### Volume per atom of MgZnO2 (R-3m) as a function of biaxial strain in the (0001) plane

The aim is to find the biaxial strain in the (0001) plane at which MgZnO2 (R-3m) has a volume per atom of 10.01 Å³, within 0.02 Å³. Method: PBE in VASP 6.6.1. Calculations can be done at 0, +0.75, +1.5 and +2.25 % and at no other setting.

The first run, at 0 %, gives 9.89 Å³. The current value is too low. It is known that stretching a crystal usually gives it more volume. This points to +1.5 %, and the run there gives 10.11 Å³. The last two results, joined by a straight line, hit the target at about +0.82 %. A run at +0.75 %, the nearest setting, gives 10.00 Å³. This meets the target of 10.01 Å³ within the tolerance, and the search ends after three runs.